To find a crystal among 11 crystals of space group P2_1 that contain oxygen whose maximum zone-centre phonon frequency without LO shift equals 1003 cm⁻¹ within 20 cm⁻¹, we calculated the maximum zone-centre phonon frequency without LO shift candidate by candidate using PBEsol in the unnamed code. The following table gives, for each candidate, the mean nearest-neighbour distance known from earlier calculations.

| candidate | mean nearest-neighbour distance (Å) |
|---|---|
| YNbO4 | 2.0149 |
| WMoO6 | 1.7802 |
| ScTaO4 | 2.0087 |
| ScNbO4 | 1.9995 |
| YTaO4 | 2.0325 |
| LuNbO4 | 2.0121 |
| SiGeO4 | 1.6650 |
| CsPH2O4 | 1.4612 |
| LuTaO4 | 2.0260 |
| NbAlO4 | 1.9022 |
| SiCO4 | 1.4537 |

The choice of candidates was guided by earlier results for crystals of space group P2_1 that contain oxygen, in which a larger mean nearest-neighbour distance mostly goes together with a lower maximum zone-centre phonon frequency without LO shift.

1. The initial calculation, for YNbO4, gives 756 cm⁻¹.
2. This is below the target, so we turned to a crystal with a smaller mean nearest-neighbour distance, namely NbAlO4 (1.9022 Å), which gives 821 cm⁻¹.
3. The value falls short of the target, and we therefore selected WMoO6, whose mean nearest-neighbour distance of 1.7802 Å is smaller. Its calculation gives 1014 cm⁻¹.

This crystal is therefore the one sought, and the search ended after three runs.